The task is to pick, from 10 crystals of three elements, a crystal with a longitudinal speed of sound of 5.97 km/s within 0.20 km/s. We calculate the longitudinal speed of sound with PET-OMAD-S in UPET, one candidate at a time.

The mean atomic mass of each candidate is already known and is listed below.

| candidate | structure | mean atomic mass (u) |
|---|---|---|
| TiAlCu | I4mm | 46.13 |
| Si7GeC8 | Pm | 22.83 |
| ZrTiN2 | R-3m | 41.78 |
| ZrTi2C3 | Immm | 37.17 |
| Rb4I3Br | Pm-3m | 100.31 |
| ZnCd3Se4 | P-43m | 89.81 |
| BaFe2As2 | I4/mmm | 79.77 |
| Ca2CuO3 | Immm | 31.95 |
| Si3Ge3N8 | Cc | 29.59 |
| Si4SnC5 | R3m | 29.11 |

In earlier results for crystals of three elements, the mean atomic mass and the longitudinal speed of sound mostly move in opposite directions, those with a higher mean atomic mass having a lower longitudinal speed of sound. We follow this trend in choosing. Starting with Si4SnC5, we obtain 9.48 km/s. This is too high, so we turn to a crystal with a higher mean atomic mass: BaFe2As2, with 79.77 u. It gives 4.30 km/s. That falls short, so a crystal with a lower mean atomic mass is next. For ZrTiN2, with a mean atomic mass of 41.78 u, we find 8.02 km/s. The value lies above the target, so the next candidate should have a higher mean atomic mass. We choose TiAlCu (46.13 u) and obtain 6.03 km/s. That settles the search: this crystal is the one that was looked for.